Which of 12 sulfur-doped crystals that contain phosphorus has a substitution energy of 0.943 eV, within 0.060 eV? We calculate the substitution energy one candidate at a time with PET-OMat-S in UPET.

For each candidate, the distance to the site's neighbours from earlier calculations is listed here.

```
candidate   crystal structure                                                              defect  mean distance to neighbours (Å)
TaNbP2                   Imm2  S-doped, +0.5% biaxial strain in the (010) plane, cell of 36 atoms                           2.5395
Al3CuP2Se2              P-4m2                                           S-doped, cell of 32 atoms                           2.4523
TiZn3AgP4               P-43m                                           S-doped, cell of 36 atoms                           2.5581
Al3GaSb2P2              P-4m2                                           S-doped, cell of 32 atoms                           2.5124
Ga2AsP                   P3m1                                           S-doped, cell of 36 atoms                           2.5126
HfP                  P6_3/mmc                                           S-doped, cell of 32 atoms                           2.5777
B6AsP5                     Cm                                           S-doped, cell of 36 atoms                           2.0021
LiCrPBr                  P3m1                                           S-doped, cell of 36 atoms                           2.5760
CdGeP2                  I-42d                                           S-doped, cell of 32 atoms                           2.5797
In5AsP4                   R3m                                           S-doped, cell of 30 atoms                           2.6926
TaNb5As3P3                 C2                                           S-doped, cell of 36 atoms                           2.5782
Au2PbP2                  Cmcm                                           S-doped, cell of 30 atoms                           2.3984
```

The choice is guided by earlier results for sulfur-doped crystals that contain phosphorus, where a larger distance to the site's neighbours mostly went along with a lower substitution energy.

Candidate one: S-doped Al3GaSb2P2. Result: −0.062 eV. The result is below the target, which points to a crystal with a smaller distance to the site's neighbours. For S-doped Al3CuP2Se2, with a distance to the site's neighbours of 2.4523 Å, the value obtained is 0.164 eV. That's too low, so next is a crystal with a smaller distance to the site's neighbours: S-doped Au2PbP2, at 2.3984 Å. It gives 0.984 eV. That matches the target within the tolerance. This crystal is the one we were looking for.